This record follows a search through 10 crystals that contain tin for a minimum direct gap of 0.380 eV, within 0.060 eV. Each candidate is calculated in turn with PBE, using VASP 6.6.1. The mean nearest-neighbour distance of each candidate is known from earlier calculations and is listed below.

```
candidate           mean nearest-neighbour distance (Å)
KLaSn2O6 (Fm-3m)                                   2.22
NaSnBr2Cl (P4/mmm)                                 3.08
SrAl2SnO6 (P-3m1)                                  1.94
MgZn3Si2Sn2N8 (C2)                                 1.89
SnO2 (P6_422)                                      1.95
TiSn3O8 (Immm)                                     2.02
Si5Ge6Sn (P-4m2)                                   2.45
Si2Sn (I-4m2)                                      2.51
SnPb2O4 (P4_2/mbc)                                 2.14
Ge3SnO8 (P3m1)                                     1.75
```

Earlier results for crystals that contain tin show that those with a larger mean nearest-neighbour distance mostly have a smaller minimum direct gap. This guides the choice of the next candidate. The search begins with SrAl2SnO6, and the result is 1.139 eV. The result lies above the target, so the search moves to a larger mean nearest-neighbour distance. Si5Ge6Sn, at 2.45 Å, gives 0.324 eV. The result for Si5Ge6Sn is 0.324 eV, which meets the target of 0.380 eV after two runs.